A search for a given maximum atomic spin moment among crystals that contain chromium

We search 11 crystals that contain chromium for a maximum atomic spin moment of 2.07 μB, within 0.03 μB, using r2SCAN+rVV10 calculations in the unnamed code, one candidate after another. The table below lists the mean nearest-neighbour distance of every candidate, taken from earlier calculations.

\begin{tabular}{lr}
\hline
candidate & mean nearest-neighbour distance (Å) \\
\hline
VCrB4 (Pmma) & 1.90 \\
CrBr3 (R-3) & 2.50 \\
CrSiTe3 (R-3) & 2.52 \\
Rb3Cr2Cl9 (P6\_3/mmc) & 2.56 \\
Cr3Rh5 (Amm2) & 2.62 \\
CrTe2 (P-3m1) & 2.70 \\
Cr2AlN (P6\_3/mmc) & 2.17 \\
CrCl3 (P3\_212) & 2.34 \\
TiTa2CrO8 (Imm2) & 1.97 \\
TaCrC2 (P4/mmm) & 2.16 \\
CrClO (Pmmn) & 2.09 \\
\hline
\end{tabular}

Earlier results for crystals that contain chromium show that those with a larger mean nearest-neighbour distance mostly have a larger maximum atomic spin moment, and this guides the choice. Starting with CrCl3, the result is 2.70 μB. Too high. A smaller mean nearest-neighbour distance is needed, so VCrB4 (1.90 Å) is next, giving 2.07 μB. This crystal matches the target of 2.07 μB within the tolerance, so it is the one we were looking for.